Searching crystals of space group R3m for a given elastic constant C11

Among 11 crystals of space group R3m, one is sought whose elastic constant C11 is 158.2 GPa, within 9.0 GPa. Each candidate is calculated in turn, using PET-OMat-S in UPET.

Earlier calculations give the volume per atom for every candidate. They are listed below.

```
candidate    volume per atom (Å³)
Mn2NiPdSb2                  18.66
ZrNbMoC2                    13.34
ZrCrSiC                     13.56
Al4InSb2As3                 27.35
AlGa4Sb3N2                  22.12
Cr3PO7                      12.00
Mg2Cd3SeS4                  25.65
Ga4In3P7                    23.23
InHgPSe                     28.36
FeNiPdPt                    13.64
Co2NiPd2                    12.81
```

Earlier work on crystals of space group R3m gives a rule. A larger volume per atom mostly means a lower elastic constant C11. The search follows this rule. First, AlGa4Sb3N2 is calculated. The result is 51.0 GPa. The value is too low. So the search moves to a smaller volume per atom. The next candidate is FeNiPdPt (13.64 Å³), which gives 298.5 GPa. On a straight line through the last two points, the target lies at a volume per atom of about 18.45 Å³. Mn2NiPdSb2, with 18.66 Å³, is nearest among those left. Its result is 160.8 GPa. The value is close enough to 158.2 GPa. This crystal is therefore the answer.